**Search over strain along [001] under uniaxial stress for a target band gap of Al2GaInN4 (Cm)**

Runs with GLLB-SC in GPAW 26.7.0 were carried out on Al2GaInN4 (Cm) to find the strain along [001] under uniaxial stress that gives a band gap of 2.832 eV, within 0.020 eV. Prior to these calculations, all structures were relaxed with PBE. The choice of setting is confined to 0, +1.5, +3 and +4.5 %, as runs cannot be performed anywhere else.

A first run was made at +3 %, giving 2.600 eV. As the value is too low and the direction could not yet be judged, a second run was carried out at +1.5 %. A value of 2.717 eV was obtained. A straight line through the last two runs reaches the target at about 0.0 %. The nearest available setting, 0 %, was run next and gave 2.827 eV. The tolerance is met, so the search is ended here.